The search covers 13 films that contain aluminium and seeks an ionisation energy of 5.30 eV, within 0.06 eV. Each step is one PBE+D3(BJ) calculation in VASP. Before these calculations, each structure was relaxed with PBE. Each candidate's band gap, as found in earlier calculations, is given in the table.

| candidate | crystal structure | film | band gap (eV) |
|---|---|---|---|
| GaAlAs2(11-20) | R3m | 8.1 Å | 1.117 |
| AlGaPN(11-20) | R3m | 8.7 Å | 0.269 |
| AlBiO3(11-20) | R3c | 8.1 Å | 2.843 |
| Al3PN2(110) | Cmc2_1 | 15.1 Å | 2.361 |
| AlAgSeS(010) | Cc | 4.2 Å | 2.718 |
| AlGa2As3(11-20) | P3m1 | 8.1 Å | 1.106 |
| Al2Ga2InAs5(010) | Cm | 6.2 Å | 0.448 |
| AlInO3(001) | C2/m | 5.9 Å | 1.030 |
| LiAlO2(001) | P4_12_12 | 9.4 Å | 3.807 |
| Al2GaAs3(100) | Imm2 | 4.1 Å | 1.822 |
| AlInSbP(11-20) | P3m1 | 8.5 Å | 0.935 |
| AlBAs2(11-20) | R3m | 9.3 Å | 0.429 |
| AlN(10-10) | P6_3/mmc | 11.5 Å | 1.762 |

Since earlier results for films that contain aluminium mostly pair a larger band gap with a higher ionisation energy, the search is guided by the band gap.

For AlN(10-10), the first candidate, the ionisation energy is 4.67 eV. The value falls short of the target, so the choice moves to a larger band gap. AlBiO3(11-20) (2.843 eV) gives 5.27 eV. With this result the target 5.30 eV is met, and this crystal is the answer.